**Selecting, from crystals that contain arsenic, a crystal of given minimum direct gap**

The question considered here is which of 11 crystals that contain arsenic reaches a minimum direct gap of 2.5 eV to within 0.1 eV. Calculations in VASP 6.6.1 with MS2 address it, candidate by candidate. The crystal structures used in these calculations had previously been relaxed with PBE.

For all candidates, the mean atomic mass is known in advance and is given below.

```
candidate  structure  mean atomic mass (u)
Al5As4P          R3m                    47
CaCd2As2       P-3m1                    83
AlGa2As3        P3m1                    65
CsNaGeAs2       Ima2                    76
Ga2AsP        P2_1/m                    61
LiAsO2          R-3m                    28
MgHgAsBr        P3m1                    95
In2AsP        P2_1/m                    84
In3AsP2         Imm2                    80
V2MnCoAs2        R3m                    61
CdAs2O6        P-31m                    40
```

Among crystals that contain arsenic, a higher mean atomic mass has generally been found to accompany a smaller minimum direct gap in earlier results. The selection of candidates is guided accordingly. The first candidate is MgHgAsBr, with a minimum direct gap of 0.3 eV. This value is too low, so a crystal with a lower mean atomic mass is considered next: CdAs2O6, whose mean atomic mass is 40 u. It gives 2.5 eV. As this value is within the tolerance of the target, the search is concluded, and this crystal is the one sought.